Searching among films that contain nitrogen for a crystal with a chosen ionisation energy

Calculations at the r2SCAN level in the unnamed plane-wave code are used here to find, one by one, which of 12 films that contain nitrogen has an ionisation energy of 6.218 eV, within 0.060 eV.

Each candidate's mean nearest-neighbour distance, taken from earlier calculations, appears in the following table.

```
candidate	crystal structure	film	mean nearest-neighbour distance (Å)
GaIn5N6(10-10)	P31m	10.4 Å	2.0465
NaLi2Sc3N3Cl3(010)	Cm	10.0 Å	2.1747
AlBPN(11-20)	P3m1	11.1 Å	1.7242
Hf2CN4(11-20)	P-3m1	5.3 Å	1.6988
Y2Sc3AlN6(010)	C2/m	4.9 Å	2.1555
YSc2In2N5(010)	Imm2	9.2 Å	2.2633
Sc4AlN5(100)	I4/m	6.9 Å	2.0541
LiSiNO(100)	Pca2_1	7.9 Å	1.6815
YSc3Al2In3N9(010)	–	7 Å, Al at the surface	2.1510
In6PN5(10-10)	P31m	16.4 Å	2.1659
Sc3Al2N5(100)	C2/m	13.9 Å	2.0266
AlGaAsN(11-20)	P3m1	10.8 Å	2.0090
```

For films that contain nitrogen, earlier results indicate that ionisation energy mostly falls where mean nearest-neighbour distance is larger. The search uses this to pick candidates.

The search begins with YSc3Al2In3N9(010), which gives 4.797 eV. Since the result is too low, AlBPN(11-20) is chosen next for its smaller mean nearest-neighbour distance of 1.7242 Å, and it gives 5.090 eV. Too low. Next is LiSiNO(100), whose mean nearest-neighbour distance of 1.6815 Å is smaller, with a result of 6.192 eV. Being within the tolerance, this crystal concludes the search.